# Finding the pressure that gives Cd2SeS (P3m1) a chosen lattice parameter a

We want the pressure that brings the lattice parameter a of Cd2SeS (P3m1) to 4.199 Å, to within 0.003 Å. Calculations with PBE+D4 in CP2K 2026.2 are used to find it. Calculations are available only at the following settings: 0, 0.5, 1, 1.5 and 2 GPa.

At 0 GPa, the first calculation gives 4.238 Å. The next run uses 0.5 GPa. It was chosen because the value so far is too high and because pressure usually shortens the lattice parameters. The result is 4.225 Å. The linear estimate from the last two runs is about 1.50 GPa, so the next run is at 1.5 GPa, the nearest available setting. It gives 4.199 Å. This meets the target within the tolerance, and the search is complete after three runs.